# Reaching a set lattice parameter a in BaTiO3 (cubic perovskite) by changing the share of Ba replaced by Ca

Target: a lattice parameter a of 3.8843 Å for BaTiO3 (cubic perovskite), with a tolerance of 0.0070 Å. We vary the share of Ba replaced by Ca and calculate each case with r2SCAN in the unnamed code. The settings we can actually compute are 0, 25, 50, 75 and 100 %, and no others.

Run one, at 100 %: 3.8523 Å. The first run used a setting at the end of the range. Its result was too low. Only settings on one side remain. The next run uses 75 %. It gives 3.8886 Å. That is inside the tolerance. No further runs are needed.